**Finding the strain along [100] under uniaxial stress that gives Ta2NbVC4 (Pmm2) a chosen density**

The task here is to find the strain along [100] under uniaxial stress that brings the density of Ta2NbVC4 (Pmm2) to 10.980 g/cm³, with a tolerance of 0.006 g/cm³. The answer comes from calculations with PBEsol using VASP. Calculations are available only at the following settings: -2.25, -1.5, -0.75 and 0 %.

We start at 0 % and obtain 10.937 g/cm³. The value so far is too low. Since stretching a crystal usually lowers its density, the next setting should lie on the side this indicates, so we try -0.75 %. It gives 10.978 g/cm³. With this, the target of 10.980 g/cm³ is met within the tolerance, and the search is complete.